### Looking among crystals that contain aluminium for a given band gap

Aim: find which of 10 crystals that contain aluminium reaches a band gap of 3.277 eV, give or take 0.070 eV. Method PBE+D3(BJ)+SOC, program GPAW 26.7.0, one crystal at a time. I did not relax the structures with the method used for these numbers. They were relaxed with PBE first. I already have the mean atomic mass for each of them:

| candidate | mean atomic mass (u) |
|---|---|
| Al2Ga4PN5 (P3m1) | 36.2 |
| Al2CuAgS4 (I-4) | 44.2 |
| AlP (zinc blende) | 29.0 |
| Al3Ag (Cu3Au type) | 47.2 |
| AlSb (zinc blende) | 74.4 |
| AlN (zinc blende) | 20.5 |
| AlGa2P3 (P3m1) | 43.2 |
| Al4SbAsP2 (Pmm2) | 45.8 |
| AlAs (zinc blende) | 51.0 |
| AlAuSe2 (P3m1) | 95.5 |

Among crystals that contain aluminium, a higher mean atomic mass has mostly gone with a smaller band gap in earlier results, so I let the mean atomic mass guide my choice.

Run 1 is AlAs, giving 1.396 eV.

The result is too low. Next is AlN, with a mean atomic mass of 20.5 u, which is lower. It gives 3.291 eV.

This is the crystal I was looking for, and the search ends after two runs.